The share of Se replaced by Te at which Hf4Se5S3 (single layer) reaches a given film height

The question here is what share of Se replaced by Te brings the film height of Hf4Se5S3 (single layer) to 3.91 Å, within 0.01 Å. Runs with SevenNet-l3i5 in SevenNet are used to find it. The settings covered by the runs are 0, 20, 60, 80 and 100 %. No other settings can be checked with this data.

Starting at 0 %, the calculation gives 3.29 Å. The search started at one end of the available settings. That first value is too low, so the remaining candidates all lie on one side, and 60 % comes next. Its result is 3.88 Å.

Moving further in the same direction, the run at 80 % gives 3.91 Å. That lies close enough to the target of 3.91 Å, so no further runs are needed.